To find the pressure that brings the lattice parameter c of HgI (I4/mmm) to 11.740 Å within 0.004 Å, a series of r2SCAN+D3(BJ) calculations was run in VASP 6.6.1. Calculations are, however, available only at 0, 1, 2 and 3 GPa, so the answer must be drawn from these settings alone.

Starting at 3 GPa, one obtains 11.704 Å. 2 GPa is the setting taken next. The reasoning is straightforward: the value is at present too low, and pressure usually shortens the lattice parameters. At 2 GPa the calculation gives 11.726 Å.

A straight line through the last two runs reaches the target at about 1.4 GPa. The nearest available setting is 1 GPa, which gives 11.748 Å. Although the target of 11.740 Å is bracketed by the results for 1 GPa and 2 GPa, two neighbouring settings, it is not matched within the tolerance by either. The best available is 1 GPa, at 11.748 Å. A linear estimate places the target at about 1.4 GPa.